### Identifying a crystal with a target minimum optical phonon frequency among crystals that contain tin

Which of 11 crystals that contain tin has a minimum optical phonon frequency of 39 cm⁻¹, within 2 cm⁻¹? We calculated the minimum optical phonon frequency with PET-OMat-S in UPET, one candidate at a time.

The following table gives the bulk modulus of the candidates, taken from earlier calculations.

| candidate | bulk modulus (GPa) |
|---|---|
| In4NiAuSn4 (C2) | 50.65 |
| NiCuAg2Sn2 (Immm) | 81.05 |
| Hf6SiSnB (P-6) | 127.06 |
| InAg6Sn (P4/mmm) | 74.54 |
| CaZnSn2 (P4/mmm) | 42.96 |
| Si11Sn (R3) | 79.93 |
| GeSn6C5 (Cm) | 94.44 |
| Ni3CuSn2Bi (Cm) | 95.80 |
| In4Au3Sn2 (P3m1) | 43.06 |
| Si3Sn5C4 (Pm) | 85.72 |
| AuSnTeSe (R3m) | 55.29 |

The choice of candidates was guided by earlier results for crystals that contain tin, in which a higher bulk modulus mostly goes with a higher minimum optical phonon frequency. We began with InAg6Sn, for which the minimum optical phonon frequency is 57 cm⁻¹. To lower the result, we selected a crystal with a lower bulk modulus: In4NiAuSn4, at 50.65 GPa. Its calculation yields 40 cm⁻¹. With the tolerance met, this crystal is identified as the one sought.